The formation energy of crystals that contain tin: a search for a set value

The task is to find a crystal with a formation energy of -2.251 eV/atom, within 0.080 eV/atom. There are 8 crystals that contain tin to choose from. We calculate them one by one with MACE-MPA-0 in MACE 0.3.16.

We already have the mean nearest-neighbour distance for all candidates from earlier calculations. They are listed below.

\begin{tabular}{lrr}
\hline
candidate & structure & mean nearest-neighbour distance (Å) \\
\hline
Ta2GeSnC2 & P3m1 & 2.1657 \\
HfSnPb2O6 & Pmm2 & 2.1492 \\
Cd2Cu2Ag2GeSnSe8 & C2 & 2.5029 \\
Sn4Se3S & Pm-3m & 3.0036 \\
ZrSn3Se2S6 & Cm & 2.6125 \\
Ge2SnTeSe2 & P3m1 & 2.7928 \\
Zr2HfSnO8 & I-42m & 2.0624 \\
NiSn & Pnma & 2.5672 \\
\hline
\end{tabular}

The mean nearest-neighbour distance helps us here. In earlier results for crystals that contain tin, crystals with a larger mean nearest-neighbour distance mostly also had a higher formation energy. Our first choice is Ge2SnTeSe2. The calculated formation energy is -0.247 eV/atom. Too high. We need a smaller mean nearest-neighbour distance, so we take HfSnPb2O6 (2.1492 Å). It gives -2.128 eV/atom. The straight line through the last two results reaches the target at a mean nearest-neighbour distance of about 2.1071 Å, and Zr2HfSnO8 (2.0624 Å) is closest among those left. It gives -3.089 eV/atom. This search finds no crystal. The results so far suggest a mean nearest-neighbour distance between 2.0624 Å and 2.1492 Å. The rule of the search suggests the same. But no candidate left to try lies in that range. Of all results, HfSnPb2O6 came closest, at -2.128 eV/atom.